The task is to bring the mean nearest-neighbour distance of ZrSi2Ge2SnN8 (Pm) to 1.829 Å, within 0.002 Å, by changing the biaxial strain in the (010) plane. Each run is a PET-OMAD-S calculation in UPET. The available settings are -3, -1.5, 0, +1.5 and +3 %. Runs at any other setting are not possible.

The first run, at 0 %, gives 1.818 Å. The last run gives a value that is too low. The next setting follows from the fact that stretching a crystal usually moves its atoms apart. It is +3 %, and it gives 1.841 Å.

A straight line through the last two runs reaches the target at about +1.4 %. The nearest available setting is +1.5 %. It gives 1.828 Å. This is close enough to 1.829 Å. The search ends after three runs.